**Biaxial strain in the (100) plane required for a given minimum direct gap of YSc2In2N5 (Immm)**

This section determines the biaxial strain in the (100) plane required for YSc2In2N5 (Immm) to reach a minimum direct gap of 1.16 eV within 0.02 eV. All runs were performed in FLEUR MaX-R8.1 at the PBE level. All structures were relaxed beforehand with PBEsol, and these geometries were kept for the present calculations. Only the settings -2, -1, 0, +1 and +2 % can be used for the runs.

The first setting tested was 0 %, giving 1.25 eV. A value above the target was obtained, and one run alone gives no direction, so -1 % was tried next, with the result 1.34 eV. A linear estimate from the last two results places the target near +1.0 %. The closest available setting is +1 %, which gave 1.16 eV. The target of 1.16 eV is thereby met within the tolerance, and the search was stopped.

The runs are summarised below in chronological order.

```
strain (%)  minimum direct gap (eV)
0                              1.25
-1                             1.34
1                              1.16
```